The goal is to find the pressure that brings the band gap of Ga2O3 (R-3c) to 2.42 eV, with a tolerance of 0.01 eV. Each run is a PBEsol calculation in FLEUR MaX-R8.1. The atomic positions and cell shapes were relaxed with PBE first. The settings you can choose from are 0, 1.5, 3 and 6 GPa, and nothing in between can be run.

We start at 0 GPa and get 2.35 eV.

With 1.5 GPa, the next run gives 2.42 eV. This is the only direction left, because the first run used the last setting at one end of the range and its value was too low. We are within the tolerance now, so the search stops here after two runs.